The goal is the biaxial strain in the (10-10) plane that brings the maximum zone-centre phonon frequency without LO shift of Zn2HgTe2Se (P3m1) to 191 cm⁻¹, with a tolerance of 1 cm⁻¹. The runs use r2SCAN in the unnamed plane-wave code. Our setup supports runs at 0, +1.5, +3 and +4.5 % only.

The first run, at 0 %, gives 214 cm⁻¹. The first run uses a setting at the end of the available range and gives a value that is too high. Only settings on one side remain, so the next run uses +1.5 %, which gives 207 cm⁻¹. A straight line through the two latest results meets the target near +4.9 %, so the next run uses +4.5 % and returns 191 cm⁻¹. This lies within the tolerance of the target, so the search ends here.